## Strain along [010] under uniaxial stress as a control on the uniaxial stress of Al4SbAsP2 (Cm)

For Al4SbAsP2 (Cm), we search for the strain along [010] under uniaxial stress that yields a uniaxial stress of −3.3 GPa within 0.3 GPa, running PBE calculations in VASP. We restrict the runs to -3, -1.5, +1.5 and +3 %, and no intermediate settings are computed.

We begin at −1.5 % and obtain −1.6 GPa. The search now has a value that is too high. Because more stretching needs more tensile stress, it turns to −3 %, and this run produces −3.3 GPa. This is within the tolerance of the target value, so the search ends.